Goal: the pressure at which the lattice parameter c of Al2Ga3BN6 (Cm) reaches 7.2676 Å, within 0.0030 Å. Calculations use PBEsol in VASP 6.6.1. The available settings are 0, 2, 4 and 6 GPa. No others can be run.

The search starts at 2 GPa, which gives 7.3071 Å.
Pressure usually shortens the lattice parameters. The value so far is too high. So 6 GPa is tried next. It gives 7.2668 Å.
This is close enough. The search is complete after two runs.